**Finding the share of Se replaced by S at which PbSe2 (I4/mcm) attains a chosen mean nearest-neighbour distance**

Using r2SCAN in VASP, I searched for the share of Se replaced by S at which the calculated mean nearest-neighbour distance of PbSe2 (I4/mcm) equals 2.65 Å to within 0.01 Å. Calculations can be carried out only at the following settings: 0, 25, 50, 75 and 100 %.

My first run used 50 % and gave a value of 2.51 Å. The result is too low, but one point cannot show the direction of change, so I added a run at 25 %. This gave 2.59 Å. A linear estimate from the last two runs places the target near 6 %. I therefore ran at 0 %, the closest setting available, and obtained 2.65 Å. With this value inside the tolerance, I stopped the search after three runs in total.

The runs discussed so far are summarised below, in the order in which I made them.

\begin{tabular}{lr}
\hline
share replaced (\%) & mean nearest-neighbour distance (Å) \\
\hline
50 & 2.51 \\
25 & 2.59 \\
0 & 2.65 \\
\hline
\end{tabular}